This search asks which biaxial strain in the (11-20) plane gives MnFe2Si (R-3m) a density of 7.592 g/cm³, to within 0.010 g/cm³. Each step is a CHGNet 0.3.0 calculation in the chgnet package. Each candidate setting must come from this list: -3, -2, -1 and 0 %.

At 0 %, the calculation returns 7.417 g/cm³. The value so far is too low. Since stretching a crystal usually lowers its density, the next run moves to -2 %, which gives 7.549 g/cm³. Drawing a straight line through the two latest points puts the target near -2.7 %. At -3 %, the nearest setting we can use, the value is 7.620 g/cm³. The search ends without a match. Settings -3 % and -2 % sit next to each other and their results enclose the target of 7.592 g/cm³, but each falls outside the tolerance. The best available is -3 %, giving 7.620 g/cm³. Interpolating linearly between the two puts the target at roughly -2.6 %.